## Selecting a crystal by mean nearest-neighbour distance from a set of crystals that contain titanium

The task is to pick from 10 crystals that contain titanium the one whose mean nearest-neighbour distance comes within 0.020 Å of 1.966 Å. Calculations with AM05 in SIESTA 5.4.2 are run for one candidate at a time. The table below gives the mean atomic mass of each candidate, which is known in advance.

| candidate | structure | mean atomic mass (u) |
|---|---|---|
| Ti2W3 | C2/m | 129 |
| TiSnPb2O6 | Fm-3m | 68 |
| TiCo | WC type | 53 |
| Hf2TiMoSi8 | P2 | 60 |
| Ti2TaN3 | Immm | 53 |
| Ti2RuMo | Heusler | 73 |
| CaTiO3 | Amm2 | 27 |
| TiTa2NbV2C4 | Pm | 65 |
| Hf2TiNbN4 | Pmmm | 69 |
| TiPbSeO2 | P4mm | 73 |

To guide the choice, we use what earlier results for crystals that contain titanium show, namely that a higher mean atomic mass usually comes with a larger mean nearest-neighbour distance.

Beginning with Ti2W3, we find 2.694 Å. Since the result is too high, we choose Hf2TiMoSi8, whose mean atomic mass of 60 u is lower. The calculation gives 2.542 Å. We are above the target and therefore move to a lower mean atomic mass. For CaTiO3, at 27 u, we find 1.977 Å. The result meets the condition, so this is the crystal sought, found after three runs.